**Identifying a crystal with a prescribed volume per atom among crystals that contain copper**

To find a crystal among 13 crystals that contain copper whose volume per atom equals 20.5 Å³ within 0.6 Å³, we calculated the volume per atom candidate by candidate using PBE in VASP.

Each candidate's mean atomic mass was known beforehand and is given in the table below.

```
candidate	structure	mean atomic mass (u)
InCu2	P6_3/mmc	80.64
TaCuSe3	P4mm	96.28
Cu3I	Cu3Au type	79.38
AlCu	rock salt	45.26
CuH5	F-43m	11.43
CuS3	Cu3Au type	39.93
YCuAs	P4/nmm	75.79
CuH3	ReO3 type	16.64
Ni4Cu	P6_3/mmc	59.66
Cu3Sn2	P6/mmm	85.61
Cu4O	P6/mmm	54.04
CsCu4	Pm-3m	77.42
Ni2Cu	antifluorite	60.31
```

Earlier results for crystals that contain copper link a higher mean atomic mass to a larger volume per atom in most cases, and this tendency served as a guide in choosing among them.

The first candidate, Cu4O, gives a volume per atom of 15.4 Å³.

The value falls short of the target, and we therefore selected YCuAs, whose mean atomic mass of 75.79 u is higher. Its calculation gives 21.0 Å³.

With agreement within the tolerance, this crystal is the one sought, found after two runs.